Using LDA in Quantum ESPRESSO, I searched for the number of layers at which WS2 (P6_3/mmc) has an ionisation energy of 5.38 eV, with a tolerance of 0.03 eV. The geometries come from an earlier relaxation with rev-vdW-DF2. It should be said that runs could only be carried out at 1, 2, 3 and 5 layers, and no intermediate settings were considered.

The first run, at 1 layer, gives 5.95 eV. The first run used the setting at one end of the available range, and the value it gave was too high. This meant that only the settings on one side of it were left to try, so the next run used 2 layers, which gave 5.58 eV.

The last step went the right way but not far enough, so the next run was further on, at 3 layers. It gives 5.46 eV. This is closer but still short of the target, so I moved further in the same direction to 5 layers, which gives 5.39 eV. As this falls within the tolerance, no further runs were needed.